**Matching a target ionisation energy among films with (100) faces**

Among 11 films with (100) faces, which one comes to an ionisation energy of 8.61 eV, within 0.07 eV? To find out, r2SCAN calculations are run in the unnamed plane-wave code, one crystal at a time. Earlier calculations give the following values of mean nearest-neighbour distance for the candidates.

```json
[
  {"candidate": "GaIn3Te4(100)", "crystal structure": "I-42m", "film": "4.1 Å", "mean nearest-neighbour distance (Å)": 2.896},
  {"candidate": "SrCu2SiS4(100)", "crystal structure": "I-42m", "film": "6.1 Å", "mean nearest-neighbour distance (Å)": 2.293},
  {"candidate": "LaAgSO(100)", "crystal structure": "P4/nmm", "film": "16.4 Å", "mean nearest-neighbour distance (Å)": 2.467},
  {"candidate": "WSiO4(100)", "crystal structure": "Cmmm", "film": "12.7 Å", "mean nearest-neighbour distance (Å)": 1.815},
  {"candidate": "Ag3PSe4(100)", "crystal structure": "Pmn2_1", "film": "7.8 Å", "mean nearest-neighbour distance (Å)": 2.356},
  {"candidate": "Ga2InAs3(100)", "crystal structure": "I-4m2", "film": "10.4 Å", "mean nearest-neighbour distance (Å)": 2.480},
  {"candidate": "Si3SnF(100)", "crystal structure": "–", "film": "13 Å, H-capped, F at the surface", "mean nearest-neighbour distance (Å)": 2.120},
  {"candidate": "Ga3As2P(100)", "crystal structure": "I-4m2", "film": "10.0 Å", "mean nearest-neighbour distance (Å)": 2.391},
  {"candidate": "SiGeO4(100)", "crystal structure": "Cmmm", "film": "6.1 Å", "mean nearest-neighbour distance (Å)": 1.735},
  {"candidate": "CdAg2SiS4(100)", "crystal structure": "I-42m", "film": "13.8 Å", "mean nearest-neighbour distance (Å)": 2.258},
  {"candidate": "AlGa4P5(100)", "crystal structure": "Imm2", "film": "3.9 Å", "mean nearest-neighbour distance (Å)": 2.278}
]
```

Earlier results for films with (100) faces show that those with a larger mean nearest-neighbour distance mostly have a lower ionisation energy. This guides the choice of the next candidate. The search begins with WSiO4(100), whose ionisation energy is 5.38 eV. Below the target. Next is SiGeO4(100), with a mean nearest-neighbour distance of 1.735 Å, which is smaller. The calculation gives 8.58 eV. That matches the target 8.61 eV within the tolerance, and the search ends after two runs.